This entry follows a search through 13 crystals that contain phosphorus for an effective hole mass of 0.14 mₑ, within 0.03 mₑ. Each candidate is calculated in turn with r2SCAN, using VASP 6.6.1. The crystal structures were relaxed with PBEsol before these calculations. Here is the minimum direct gap for each candidate, taken from earlier calculations.

| candidate | structure | minimum direct gap (eV) |
|---|---|---|
| InBPN | R3m | 0.30 |
| Ga2In4As3P3 | Cm | 0.66 |
| Al2GaAs2P | Cm | 1.93 |
| In2TlP3 | P3m1 | 0.31 |
| Ga6As5P | P3m1 | 1.11 |
| AlGa4In2P7 | Imm2 | 1.64 |
| Al2Ga3Sb3P2 | Imm2 | 0.70 |
| HgPdP4 | Pc | 0.74 |
| AlInP2 | R3m | 2.16 |
| Al4As3P | R3m | 2.58 |
| LuPO4 | I4_1/amd | 6.81 |
| InBSbP | P3m1 | 0.73 |
| Al4AsP3 | Cm | 2.05 |

Among crystals that contain phosphorus, a larger minimum direct gap has mostly gone with a larger effective hole mass in earlier results, and the search uses that as a guide.

The first candidate is Al4As3P, with an effective hole mass of 0.30 mₑ. That is too high, so next comes a crystal with a smaller minimum direct gap: AlInP2, at 2.16 eV. It gives 0.29 mₑ. Since that is too high, we pick Al2GaAs2P, whose minimum direct gap is smaller at 1.93 eV. Its result is 0.26 mₑ. The result is above the target, so the next candidate should have a smaller minimum direct gap. AlGa4In2P7, with 1.64 eV, comes out at 0.28 mₑ. That went the wrong way: AlGa4In2P7 is further from the target, which shows that the minimum direct gap doesn't decide everything. We carry on. Since that is too high, we pick Ga6As5P, whose minimum direct gap is smaller at 1.11 eV. Its result is 0.14 mₑ. That fits, so the search stops with this crystal.